# Elastic constant C44 among crystals with the cubic perovskite structure

Among 13 crystals with the cubic perovskite structure, one is sought whose elastic constant C44 equals 46.57 GPa, to within 2.00 GPa. Candidates are calculated one after another with MACE-MPA-0, using MACE. The mean nearest-neighbour distances of the candidates are known from previous calculations and are given below.

```
candidate  mean nearest-neighbour distance (Å)
BaPbO3                                   2.356
CsPbCl3                                  3.114
CsGaCl3                                  2.832
SrRuO3                                   2.155
CsGeBr3                                  3.049
MgSnO3                                   2.178
SrHfSe3                                  2.813
MnTlF3                                   2.342
BaNbO3                                   2.247
CsCdBr3                                  3.056
SrSnO3                                   2.225
CdPbO3                                   2.271
BaTaO3                                   2.238
```

Earlier results for crystals with the cubic perovskite structure show that those with a larger mean nearest-neighbour distance mostly have a lower elastic constant C44, and this tendency guides the choice of candidates.

The first calculation concerns SrHfSe3 and yields an elastic constant C44 of 19.57 GPa. This result is too low, so a crystal with a smaller mean nearest-neighbour distance is taken next: BaPbO3, whose mean nearest-neighbour distance is 2.356 Å. It gives 46.44 GPa. Accordingly, this is the crystal sought, and no further candidates need to be examined.